Target: a Young's modulus of 336.34 GPa, within 10.00 GPa, among 14 crystals of three elements. Each candidate is calculated in turn using LDA in VASP. Earlier calculations give the following mean nearest-neighbour distance for each candidate.

| candidate | mean nearest-neighbour distance (Å) |
|---|---|
| ScIn3N4 (Pm-3m) | 2.288 |
| TiGeO3 (cubic perovskite) | 2.063 |
| Ga2InN3 (P3m1) | 1.966 |
| HfVSi2 (Pmmm) | 2.613 |
| K2TeCl6 (Fm-3m) | 2.727 |
| Sc2ZnO4 (spinel) | 2.018 |
| W3MoO12 (P4/mmm) | 1.891 |
| Zr3HfO8 (C222) | 2.046 |
| GaAlN2 (P-4m2) | 1.896 |
| AgBiF4 (R-3m) | 2.322 |
| MgZn2O3 (P3m1) | 1.948 |
| MgZnO2 (P3m1) | 1.951 |
| Sc3AuN (Pm-3m) | 2.334 |
| AlCuAu (half-Heusler) | 2.495 |

Among crystals of three elements, a larger mean nearest-neighbour distance has mostly gone with a lower Young's modulus in earlier results. The choice follows this.

First comes ScIn3N4. Its Young's modulus is 287.99 GPa. That is too low. The next candidate has a smaller mean nearest-neighbour distance: TiGeO3 (2.063 Å), which gives 244.03 GPa. TiGeO3 runs against the expected trend and moves away from the target. Other factors besides the mean nearest-neighbour distance play a part. The search continues. As the value is below the target, W3MoO12 is chosen next for its smaller mean nearest-neighbour distance of 1.891 Å. It yields 333.47 GPa. The search ends with this crystal, which meets the target after three runs.